The target was a maximum zone-centre phonon frequency without LO shift of 239.9 cm⁻¹, with a tolerance of 5.0 cm⁻¹, and the candidates were 10 crystals of space group Fm-3m that contain bromine. Each run used PBEsol in VASP 6.6.1 and covered a single candidate.

Before the search, we gathered the mean nearest-neighbour distance of each candidate from earlier calculations:

```
candidate   mean nearest-neighbour distance (Å)
Cs2YAgBr6                                 2.993
K6Br3N                                    2.954
Tl2SnBr6                                  2.841
Cs2ZrBr6                                  2.886
Ba2LiBrO6                                 2.057
Cs2TeBr6                                  2.960
Cs2NaBiBr6                                3.070
Ag2SeBr6                                  2.739
Rb2PdBr6                                  2.732
Cs2LiBiBr6                                2.951
```

Earlier data on crystals of space group Fm-3m that contain bromine showed a larger mean nearest-neighbour distance mostly paired with a lower maximum zone-centre phonon frequency without LO shift. The next candidate was chosen with this in mind.

1. The first candidate was Cs2LiBiBr6, whose maximum zone-centre phonon frequency without LO shift came out as 205.3 cm⁻¹.
2. The last value fell short of the target, so Tl2SnBr6, with its smaller mean nearest-neighbour distance of 2.841 Å, was calculated next, giving 214.3 cm⁻¹.
3. Since the value was below the target, the search moved to a smaller mean nearest-neighbour distance with Ag2SeBr6, at 2.739 Å, which gave 236.6 cm⁻¹.

This crystal met the target within the tolerance, and the search ended after three runs.